Search across crystals of space group P3m1 for a given density

Which of the 12 crystals of space group P3m1 has a density of 4.930 g/cm³, to within 0.100 g/cm³? The density is calculated for one candidate at a time with PET-OMat-S+D3(BJ) in UPET 0.3.1.

The candidates, with their known values of mean atomic mass, are as follows.

| candidate | mean atomic mass (u) |
|---|---|
| GePbP2 | 85.4 |
| Ga2AgSbS5 | 58.8 |
| Mo4Te2Se3S3 | 81.0 |
| HgPbSe2 | 141.4 |
| ScGaN2 | 35.7 |
| ZnHgO2 | 74.5 |
| ZrPCl | 52.5 |
| LuCuBiI | 143.6 |
| ZrZnN2 | 46.2 |
| In4TeSeS2 | 91.2 |
| SnSeS | 76.6 |
| Al2Ga4Sb3As3 | 76.9 |

The choice of candidate is guided by earlier results for crystals of space group P3m1: in these, the mean atomic mass and density mostly rise together, so a higher mean atomic mass points to a higher density. For the first candidate, In4TeSeS2, the result is 5.224 g/cm³. Since the value is too high, GePbP2 is tried next because of its lower mean atomic mass of 85.4 u. Its result is 5.286 g/cm³. Unexpectedly, GePbP2 moves the result away from the target, indicating that more than the mean atomic mass is at work. Further candidates are therefore calculated. As the value exceeds the target, a crystal with a lower mean atomic mass is chosen next. This is Al2Ga4Sb3As3, at 76.9 u, and the result is 4.959 g/cm³. That matches the target within the tolerance, and the search stops.